We have been determining, by calculation with LDA in the unnamed code, which biaxial strain in the (001) plane gives MnCoNi3Pt3 (P-4m2) a volume per atom of 11.857 Å³ to within 0.020 Å³. The calculations could only be carried out at -2.25, -1.5, -0.75 and 0 %, so the answer has to be read from these settings.

The first run, at 0 %, gave 12.069 Å³. The value obtained so far was too high, and since stretching a crystal usually gives it more volume, the search moved to -0.75 %, which gave 11.988 Å³.

The last two runs, joined by a straight line, point to about -1.96 %. At -2.25 %, the nearest setting we could use, the calculation gave 11.816 Å³. Since the results at -2.25 % and -0.75 % bracket the target, the next run was placed at -1.5 %, in between, and gave 11.903 Å³. The settings -2.25 % and -1.5 % are neighbours, and the target of 11.857 Å³ lies between their results, yet both miss it by more than the tolerance allows. The closest result came from -2.25 %, at 11.816 Å³, and a linear interpolation suggests the target would be reached at about -1.90 %.